At which biaxial strain in the (001) plane does the in-plane stress of Ba2SnO4 (I4/mmm) come to 1.7 GPa, within 0.3 GPa? Calculations with PBEsol in the unnamed code are used to answer this. The available settings were limited to -1.6, -0.8, +0.8 and +1.6 %.

With the setting at +1.6 %, the first result is 2.9 GPa.

It is known that more stretching needs more tensile stress. With the current value too high, this points to +0.8 %, and the result there is 1.5 GPa.

This is within the tolerance, and the search ends after two runs.

Exactly 1.7 GPa would, by interpolation between the runs, correspond to about +0.914 %.